**Finding the biaxial strain in the (11-20) plane that gave GaSe (P-6m2) a set mean nearest-neighbour distance**

Calculations with rev-vdW-DF2 in VASP 6.6.1 were used to find the biaxial strain in the (11-20) plane that brought the mean nearest-neighbour distance of GaSe (P-6m2) to 2.469 Å, within 0.001 Å. We could run the calculations at -2, -1, 0, +1 and +2 %, and at no other settings.

First run at +1 %: 2.472 Å. Since the value was too high and stretching a crystal usually moves its atoms apart, the setting was moved to 0 %. That run gave 2.469 Å. The result lay within the tolerance, so the search stopped there.